# The biaxial strain in the (001) plane at which Cd2SeS (P-4m2) reaches a target in-plane stress

Which biaxial strain in the (001) plane gives Cd2SeS (P-4m2) an in-plane stress of 0.9 GPa, within 0.1 GPa? We address this with PBEsol calculations in GPAW. Calculations are available only at -3, -1.5, +1.5 and +3 %.

The initial setting is −1.5 %. It yields −0.7 GPa. The current result is too low. It is known that more stretching needs more tensile stress. This points to +1.5 %, which yields 0.7 GPa. The last step approached the target without reaching it. We push on to +3 % and obtain 1.3 GPa. The search ends without a setting inside the tolerance. The target, 0.9 GPa, falls between the results of the neighbours +1.5 % and +3 %. Of these, +1.5 % is closer, at 0.7 GPa. A linear estimate places the target at about +2.0 %.

The runs described above are collected below in the order performed.

| strain (%) | in-plane stress (GPa) |
|---|---|
| −1.5 | −0.7 |
| 1.5 | 0.7 |
| 3 | 1.3 |